Target: an effective hole mass of 0.34 mₑ, within 0.08 mₑ. Candidates: 15 crystals of three elements. Method: PBE+D3(BJ) in VASP, one calculation at a time. Below is the band gap for each candidate, taken from earlier calculations.

```
candidate  structure  band gap (eV)
ReSeS            P-1          1.084
W2Se3S        Pmn2_1          0.844
MgHgS2          P3m1          0.847
WMo3O8         P-6m2          0.511
WMo3S8      P6_3/mmc          0.779
GaIn3Se4          Cm          0.310
Si3Ge3N8        R-3m          2.551
Hf2SeS3        P-3m1          0.476
ZnHgCl4        P-4m2          2.269
Ti2CO2         I-4m2          0.907
CdPb3O4         P4mm          1.397
LaGaTe3         P3m1          0.326
AgSO3         P2_1/m          1.366
ZrHf2S6         C2/m          0.767
Mo3Se2S4          P1          0.761
```

Earlier data on crystals of three elements help here. Those with a larger band gap tend to have a larger effective hole mass. So the band gap points to the next candidate. The search begins with WMo3S8, whose effective hole mass is 0.70 mₑ. Too high. Next comes a crystal with a smaller band gap, Hf2SeS3 (0.476 eV). Result: 0.31 mₑ. The result is within the tolerance. The search ends with this crystal.